## Search over biaxial strain in the (0001) plane for a specified in-plane stress of ZrTi2N3 (P-3m1)

Target for this series: an in-plane stress of 14.035 GPa for ZrTi2N3 (P-3m1), within 1.000 GPa, by adjusting the biaxial strain in the (0001) plane. Calculations are done with PBEsol in VASP 6.6.1. Only the settings -3, -1.5, +1.5 and +3 % were available for the calculations.

The initial run at +1.5 % returned 7.064 GPa. The present result is too low, and because more stretching needs more tensile stress, the appropriate side of the range is clear. The next run, at +3 %, returned 13.642 GPa. This result falls within the accepted tolerance around the target of 14.035 GPa. No further setting was tested.